The mean nearest-neighbour distance of NbMoO5 (Amm2) was to be brought to 1.880 Å, within 0.003 Å, by choice of the biaxial strain in the (001) plane. The runs used PBEsol in the unnamed code. Runs were possible only at the following settings: -2.4, -1.2, 0, +1.2 and +2.4 %.

The run at 0 % came first and gave 1.896 Å. Because stretching a crystal usually moves its atoms apart and the value so far was too high, the setting −1.2 % was tried next. It gave 1.879 Å.

That met the target of 1.880 Å within the tolerance, so the search stopped. By interpolation, 1.880 Å itself corresponded to about −1.13 %.